The question was at which biaxial strain in the (010) plane the band gap of Sc2SiGeO7 (Cm) would come to 4.173 eV, with a tolerance of 0.009 eV. Calculations with PBEsol in CP2K were used to answer it. The geometries came from an earlier relaxation with PBE. Calculations were possible only at 0, +0.8, +1.6 and +2.4 %, so the search was restricted to these settings.

The search began with a run at 0 % and a result of 4.279 eV. The opening run sat at one end of the range of settings, and its result was too high. That left settings on one side only, and the run at +0.8 % that followed gave 4.248 eV. The last two runs, joined by a straight line, pointed to about +2.74 %. The next run was therefore made at +2.4 %, the nearest available setting, and gave 4.098 eV. Drawing a straight line through the last two results gave about +1.60 % for the target. The run at +1.6 %, the nearest possible setting, gave 4.176 eV. This met the requirement, and no further runs were made.

The table below lists all runs described above, in the order in which they were made.

```
strain (%)  band gap (eV)
0                   4.279
0.8                 4.248
2.4                 4.098
1.6                 4.176
```